Selection among crystals of space group P6_3mc by mean nearest-neighbour distance

Which of 14 crystals of space group P6_3mc has a mean nearest-neighbour distance of 2.71 Å, within 0.02 Å? The mean nearest-neighbour distance is calculated with vdW-DF-C09 in SIESTA, one candidate at a time.

For all candidates the mean atomic mass is known in advance:

| candidate | mean atomic mass (u) |
|---|---|
| SnTeSe | 108 |
| GaSe | 74 |
| GaS | 51 |
| SrReO3 | 64 |
| LuCuSn | 119 |
| In2TeSe | 109 |
| Al2TeSe | 65 |
| CdS | 72 |
| GaTe | 99 |
| TaSeS | 97 |
| LaAuGe | 136 |
| MoSeS | 69 |
| TaNbCN | 75 |
| ZnS | 49 |

Among crystals of space group P6_3mc, earlier results show a common trend: the higher the mean atomic mass, the larger the mean nearest-neighbour distance, in most cases. This trend directs the search.

The calculation for GaSe, the first candidate, gives a mean nearest-neighbour distance of 2.47 Å. The value is too low. Moving to a higher mean atomic mass, we calculate GaTe, whose mean atomic mass is 99 u, and obtain 2.57 Å. The last two points, taken on a straight line, give about 134 u as the mean atomic mass for the target. The nearest remaining crystal is LaAuGe, at 136 u, and it yields 2.80 Å. From a linear estimate, the target corresponds to a mean atomic mass of roughly 122 u. We therefore calculate LuCuSn, whose mean atomic mass of 119 u is nearest to this, and obtain 2.71 Å. With a result this close to 2.71 Å, this crystal is the one looked for, and the search is complete.